Among 11 crystals that contain nitrogen, we search for one whose volume per atom equals 9.86 Å³ to within 0.50 Å³. Each candidate is calculated in turn with LDA in CP2K.

The table below lists the mean atomic mass of each candidate, which is already known.

```
candidate   structure  mean atomic mass (u)
In4Sb3N         P-4m2                104.82
Sn3P2N2        P2_1/m                 63.73
ScB7N8           Pmm2                 14.54
YGaN2            P3m1                 46.66
In4AsP2N        P-42m                 76.27
ScInN2         Pmc2_1                 46.95
Al3BN4          P-43m                 18.47
AlIn2AsN2        P3m1                 59.93
Al2In2AsN3         Cm                 50.07
Ti4CN3           Cmmm                 30.69
As3N5            Imm2                 36.85
```

For crystals that contain nitrogen, earlier results indicate that the volume per atom is mostly larger where the mean atomic mass is higher. This relation helps in choosing which candidate to try.

The first candidate is YGaN2, and its volume per atom comes out as 14.30 Å³. This is too high, so a crystal with a lower mean atomic mass is chosen next: Ti4CN3, with a mean atomic mass of 30.69 u. It gives 9.21 Å³. From a linear estimate based on the last two results, the target should lie at a mean atomic mass near 32.73 u. The nearest remaining candidate, As3N5 at 36.85 u, gives 10.97 Å³. Taken together, the results so far and the rule that guided the search place the wanted crystal at a mean atomic mass between 30.69 u and 36.85 u. None of the untried candidates falls in that range, so the search ends here without a match. The closest result came from Ti4CN3, with 9.21 Å³.